Calculations at the PBEsol level in the unnamed code were used to locate the shear strain ε_xz at which ZrSe2 (CdI2 type) attains an energy above the undeformed crystal of 1.9 meV/atom, to within 0.1 meV/atom. Runs can be carried out only at +0.29, +0.57, +0.86, +1.14, +1.43 and +1.71 %, with no intermediate settings.

The search starts at +0.57 % with a result of 0.2 meV/atom.

So far the value is too low. It is known that the energy rises as the crystal is deformed further, and the search therefore continues with +0.86 %, for which we obtain 0.5 meV/atom.

The value approaches the target but does not yet reach it. Going further, to +1.14 %, gives 0.9 meV/atom.

This moves toward the target without reaching it, and the next run, further on at +1.43 %, yields 1.3 meV/atom.

The last step went in the right direction but not far enough, so we continued further to +1.71 %, which gives 1.9 meV/atom.

The result lies close enough to 1.9 meV/atom to fall within the tolerance, and no further runs are needed.